# Searching crystals of space group P2/m that contain oxygen for a wanted band gap

The question is which of 11 crystals of space group P2/m that contain oxygen has a band gap of 1.78 eV, within 0.20 eV. It is answered by calculating the band gap of the candidates one by one, with r2SCAN in VASP 6.6.1. Before these calculations, the crystal structures had been relaxed with PBE. Before the search is started, the mean atomic mass is known for every candidate, as shown below.

| candidate | mean atomic mass (u) |
|---|---|
| SiSn3O8 | 43 |
| LuScO3 | 54 |
| NbV3O8 | 31 |
| Cu4SiSnO8 | 38 |
| BaSrBi4O12 | 70 |
| SrCaLi8B4O12 | 16 |
| NaLiIr2O4 | 60 |
| RhIr3O8 | 67 |
| Si3GeO8 | 24 |
| Pt3RhO8 | 68 |
| ZrTi3O8 | 30 |

For crystals of space group P2/m that contain oxygen, the mean atomic mass and the band gap have mostly moved in opposite directions in earlier results: a higher mean atomic mass went with a smaller band gap. The next candidate is chosen on this basis. The calculation is first made for Pt3RhO8, giving 0.00 eV. This result is too low, so a crystal with a lower mean atomic mass is chosen next: LuScO3, whose mean atomic mass is 54 u. It gives 4.17 eV. The next candidate is chosen with a straight line through the last two results, which meets the target at a mean atomic mass of about 62 u. This is closest to NaLiIr2O4 (60 u), which gives 1.74 eV. The crystal that was sought has thus been found.